Among 8 crystals of three elements, we look for one whose maximum atomic spin moment is 6.67 μB, to within 0.20 μB. Each candidate is calculated separately with PBE+U, using VASP 6.6.1. The following table gives the volume per atom for each candidate, as obtained in earlier calculations.

```
candidate	structure	volume per atom (Å³)
Li4EuPt	Pmma	20.73
GdIr2P2	P3_221	18.33
ZnFe11O16	P-4m2	11.37
Ni2Si2O7	C2/m	10.74
NaMn8O13	R-3	11.45
Li3VO3	Fmm2	10.57
CoCu4O3	Ima2	13.58
EuAl7Ge3	R-3c	20.11
```

Earlier results for crystals of three elements show that those with a larger volume per atom mostly have a larger maximum atomic spin moment. We use this to guide the choice of candidates.

1. For Ni2Si2O7, the first crystal we calculate, the maximum atomic spin moment is 1.59 μB.
2. That lies below the target, so we look for a larger volume per atom. The choice is Li4EuPt, whose volume per atom is 20.73 Å³, and the result is 6.78 μB.

With this, the target of 6.67 μB is met, and the search among the crystals ends.